We search 9 films with (100) faces that contain oxygen for an electron affinity of 5.2 eV, allowing a tolerance of 0.1 eV. Each candidate is treated individually with Quantum ESPRESSO 7.5 at the PBEsol level. The band gap of each candidate, known from earlier calculations, is listed below.

```
candidate        crystal structure                    film  band gap (eV)
CaLi2GeO4(100)               I-42m                   5.1 Å            3.5
Sr2MgWO6(100)                 I4/m                   5.6 Å            2.8
ScAlO3(100)                   C2/m                   6.2 Å            4.5
Zr3S2O4(100)                     –   8 Å, S at the surface            1.3
HfNbNO3(100)                  P2_1                   5.0 Å            2.3
CaLaAlO4(100)                 I4mm                   9.3 Å            2.7
Ta3P3S2O13(100)                  –  10 Å, S at the surface            1.4
PbO2(100)                   rutile                  12.5 Å            0.3
Sr2HfSnO6(100)                I4/m                   5.7 Å            3.0
```

For films with (100) faces that contain oxygen, prior data suggest that the band gap and the electron affinity move in opposite directions: a larger band gap mostly coincides with a smaller electron affinity. This relation is used to guide the search. We begin with Sr2HfSnO6(100), for which the electron affinity comes out as 2.5 eV. This result is too low, so a crystal with a smaller band gap is chosen next: Zr3S2O4(100), with a band gap of 1.3 eV. It gives 5.2 eV. Accordingly, this is the crystal in question, and the search ends here.